Search over 9 crystals of space group P3m1 for a mean nearest-neighbour distance of 2.2148 Å, within 0.0300 Å. One PBE calculation per candidate, run in Quantum ESPRESSO.

Each candidate's mean atomic mass is known in advance, as follows:

```
candidate,mean atomic mass (u)
Ge3Sn,84.1
AlGa2SbP2,58.4
Si7GeC8,22.8
MgSnN2,42.8
MgCd2Te3,105.3
ZnBeO2,26.6
Al2GaSbAs2,65.9
Zr3Hf2NbN6,67.3
GaIn5N6,60.7
```

Earlier results for crystals of space group P3m1 show that those with a higher mean atomic mass mostly have a larger mean nearest-neighbour distance. This guides the choice of the next candidate. Run 1, MgSnN2: 2.0655 Å. Below target. Next is GaIn5N6, with a higher mean atomic mass of 60.7 u: 2.1270 Å. Linear estimate: target near mean atomic mass 86.3 u. Ge3Sn, at 84.1 u, is closest among those left and gives 2.5675 Å. From the last two results on a straight line, the target lies at about 65.4 u in mean atomic mass. The run on Al2GaSbAs2 (65.9 u) gives 2.5185 Å. After four runs, no crystal was found. The search rule and the results point to a mean atomic mass from 60.7 u to 65.9 u. No remaining candidate lies in that window. Closest so far: GaIn5N6, with 2.1270 Å.